Question: what biaxial strain in the (110) plane gives Ti (fcc) an in-plane stress of 3.34 GPa, within 0.70 GPa? The runs below use GFN1-xTB as implemented in tblite 0.8.0. Available settings: -3, -1.5, +1.5 and +3 %. Calculations at other settings are not possible.

My first run is at -1.5 %. It gives -3.92 GPa. So far the result is too low. Because more stretching needs more tensile stress, the next run used +3 %. It gives 7.00 GPa. The linear estimate from the last two runs is about +1.5 %. I run the closest setting, +1.5 %, and get 3.66 GPa. The value is close enough to 3.34 GPa, so I end the search after three runs.